Target: a lattice parameter c of 13.2343 Å ± 0.0400 Å for Sc3GaO6 (R3). The setting varied is share of Sc replaced by Al, and each run is a PBEsol calculation in VASP 6.6.1. The available settings are limited to 0, 33.3, 66.7 and 100 %.

Starting at 0 %, the value obtained is 13.9862 Å.
The first run used a setting at one end of the available range, and its value was too high. Only settings on one side therefore remain, and the next is 66.7 %, which gives 13.2449 Å.
The result falls within the tolerance, which completes the search.